The target is a volume per atom of 15.9 Å³, within 0.5 Å³. The candidates are 10 crystals of space group P2/m. Each run uses PBEsol in VASP on one candidate. The candidates and their known mean atomic mass are listed below.

```
candidate	mean atomic mass (u)
Sn2Pb2P2BrCl	104
Nb3WO8	49
CrMoSb4	106
TaNb7P8	67
Mg4TeSeS2	46
Si3SnO8	28
PdPtTe4	135
ScInN2	47
YSc2GaN4	38
Al2RhRu	64
```

The choice of candidates is guided by earlier results. For crystals of space group P2/m, those with a higher mean atomic mass mostly have a larger volume per atom. The search starts with YSc2GaN4. The result is 11.7 Å³. The value is below the target. The next candidate should have a higher mean atomic mass. TaNb7P8 has 67 u, and it gives 15.9 Å³. The result matches the target of 15.9 Å³ within the tolerance. The search ends with this crystal.